Which of 14 crystals of space group Cm has a band gap of 0.95 eV, within 0.10 eV? The band gap is calculated with HSE06 in VASP 6.6.1, one candidate at a time. The table lists the formation energy of each candidate from earlier calculations.

| candidate | formation energy (eV/atom) |
|---|---|
| Mg2TeS | -1.24 |
| Al4GaAsP4 | -0.67 |
| Cd4Te3Se | -0.61 |
| ZnInAgTe3 | -0.47 |
| Cu2HgSnSe3S | -0.39 |
| Al2GaCd3As3Se3 | -0.64 |
| Ag2HgSiTe3Se | -0.24 |
| Sn4Se5S3 | -0.39 |
| Au2HgSiTe3S | -0.16 |
| AlGa3Te2S4 | -0.76 |
| GaBiO3 | -1.56 |
| AlBiO3 | -2.14 |
| InBiO3 | -1.36 |
| Cu2HgSnSeS3 | -0.39 |

Among crystals of space group Cm, a higher formation energy has mostly gone with a smaller band gap in earlier results. The search uses this to pick the next candidate. First, Mg2TeS is calculated: 2.81 eV. The target lies below this value, so Ag2HgSiTe3Se, at a higher formation energy of -0.24 eV/atom, is calculated next: 0.87 eV. This is the crystal sought. The search took two runs.